The question for CsGaSeO (Pmm2) is at which pressure its mean nearest-neighbour distance reaches 2.302 Å, within 0.001 Å. We answer it with MACE-MPA-0 calculations in MACE. For this study, runs are limited to 0, 0.5, 1 and 1.5 GPa, with nothing in between.

First up is 0.5 GPa, giving 2.316 Å. So far the result is too high. We know that pressure usually brings the atoms closer together, so that points to 1 GPa as the next setting. It gives 2.309 Å. From the last two runs, a linear estimate lands at about 1.50 GPa. The closest setting we can use is 1.5 GPa. Result: 2.302 Å. Good enough: it is inside the tolerance band around 2.302 Å, so no further runs are needed.

Here is the full list of runs described above, in order:

```
pressure (GPa)  mean nearest-neighbour distance (Å)
0.5                                           2.316
1                                             2.309
1.5                                           2.302
```